### The formation energy of crystals of space group F-43m and a search for a chosen value

I tried to identify which of 8 crystals of space group F-43m has a formation energy matching −2.33 eV/atom within 0.09 eV/atom. For this I ran r2SCAN calculations in VASP, one candidate at a time. Earlier calculations give the mean nearest-neighbour distance for every candidate. I list them below.

```
candidate	mean nearest-neighbour distance (Å)
SiGeO4	1.6246
MgCr4CoO8	1.9783
InNiAgAu	2.7718
Ni2AuSn	2.6795
TaReW2	2.7526
K2AuBi	3.3433
V4FeS8	2.3008
SrMgZrVO6	2.0930
```

For crystals of space group F-43m, earlier results suggest that the formation energy is mostly higher when the mean nearest-neighbour distance is larger. I used this rule to pick candidates.

For Ni2AuSn, the first candidate, I got a formation energy of 0.08 eV/atom.

Because the result was too high, I looked for a smaller mean nearest-neighbour distance and chose SiGeO4 at 1.6246 Å. I got −2.34 eV/atom.

So this is the crystal I was searching for, and I stopped at this point.